# Selecting among crystals that contain tin by mean nearest-neighbour distance

The search asks which of 12 crystals that contain tin has a mean nearest-neighbour distance of 2.16 Å, within 0.03 Å. The mean nearest-neighbour distance is calculated with MACE-MPA-0 in MACE, one candidate at a time.

The known mean atomic masses of the candidates are given in the table that follows.

| candidate | mean atomic mass (u) |
|---|---|
| ZrHfSiSnSe8 (Pmmm) | 87 |
| Ag2Au3Pd4Sn3 (P-3m1) | 132 |
| HfSi2Ge2Sn3O16 (Pmm2) | 41 |
| Mg2SiSnP4 (C2) | 40 |
| ZrHfSn2O6 (Fm-3m) | 60 |
| HfSnS4 (Pc) | 71 |
| Li2CoSnS4 (I-42m) | 40 |
| ZnGeSnO4 (Pmma) | 46 |
| ZrNb2SnO8 (I-42m) | 44 |
| Si6SnC (P-42m) | 37 |
| Sn4TeSeS2 (C2/m) | 93 |
| Si3Sn2 (Imm2) | 64 |

For crystals that contain tin, earlier results show that the mean atomic mass and the mean nearest-neighbour distance mostly rise together, with a higher mean atomic mass usually meaning a larger mean nearest-neighbour distance. This pattern guided which candidates were tried. The search starts with Si3Sn2, whose mean nearest-neighbour distance comes out at 2.48 Å. Being above the target, this calls for a lower mean atomic mass. The next candidate is therefore Si6SnC, whose mean atomic mass of 37 u leads to 2.15 Å. This crystal is the one that was looked for, and the search stopped here.